Which strain along [0001] under uniaxial stress brings the density of ZrHfNi2Sn2 (R3m) to 9.328 g/cm³, within 0.008 g/cm³? PET-MAD-S 1.6+D3(BJ) calculations in UPET are made at several settings to find out. Runs are available only at -2, -1, 0, +1 and +2 %.

The run at +2 % comes first and gives 9.243 g/cm³.

So far the value was too low. The next setting, 0 %, lies on the side indicated by the fact that stretching a crystal usually lowers its density. Its result was 9.327 g/cm³.

This is within the tolerance. The search ends after two runs.